The task is to find, among 10 crystals of space group C2/m, one whose formation energy equals -2.4812 eV/atom within 0.0700 eV/atom. Each candidate is calculated in turn with GPAW at the r2SCAN level. The mean nearest-neighbour distance of each candidate is known from earlier calculations and is listed in the following table.

| candidate | mean nearest-neighbour distance (Å) |
|---|---|
| AlGaTe3 | 2.658 |
| NbAs2 | 2.609 |
| MgAlMo4 | 2.677 |
| CsCrCl3 | 2.643 |
| Hf3As4 | 2.661 |
| TiAl3 | 2.766 |
| Nb2Mo3 | 2.717 |
| Si3SnO8 | 1.806 |
| Al4CuRh | 2.618 |
| LiNbSe3 | 2.600 |

For crystals of space group C2/m, a higher formation energy has mostly been found together with a larger mean nearest-neighbour distance in earlier results, and candidates are chosen on this basis.

1. The search is begun with Nb2Mo3, for which -0.0821 eV/atom is obtained.
2. As the value lies above the target, Si3SnO8 is selected, having a smaller mean nearest-neighbour distance of 1.806 Å. It gives -2.4775 eV/atom.

The search is ended here, since this crystal is the one sought. It was found after two runs.